# Which of the crystals that contain germanium has the wanted elastic constant C11

Among 10 crystals that contain germanium, I look for one with an elastic constant C11 of 257.09 GPa, within 8.00 GPa, calculating one candidate at a time with MACE-MPA-0 in MACE 0.3.16. The volume per atom of each candidate is known from earlier calculations and appears in the table below.

```
candidate    structure  volume per atom (Å³)
Ir4SiGe3          I4mm                15.169
Si2Ge3Pb         I-4m2                24.649
Mg4SiGeO8        F-43m                10.145
Ga2GeS           I-42d                22.785
Fe3Ge       Cu3Au type                12.202
GeS          rock salt                20.307
Pd2Ru2SiGe       P-6m2                13.923
Si2GeC           I-42d                15.064
ScGe4Sn3         Pm-3m                23.672
VW4Si9Ge          I4mm                13.585
```

I let earlier results for crystals that contain germanium guide the choice. In those, the elastic constant C11 is mostly lower where the volume per atom is larger. For VW4Si9Ge, the first candidate, the elastic constant C11 comes out at 457.32 GPa. Since the result lies above the target, I pick Ga2GeS, whose volume per atom is larger at 22.785 Å³. It gives 87.03 GPa. Too low, so I move to a smaller volume per atom. Si2GeC has 15.064 Å³ and comes out at 149.05 GPa. That is too low, so I take a crystal with a smaller volume per atom next: Pd2Ru2SiGe, whose volume per atom is 13.923 Å³. It gives 255.73 GPa. It falls within the tolerance, so this crystal is the one, found after four runs.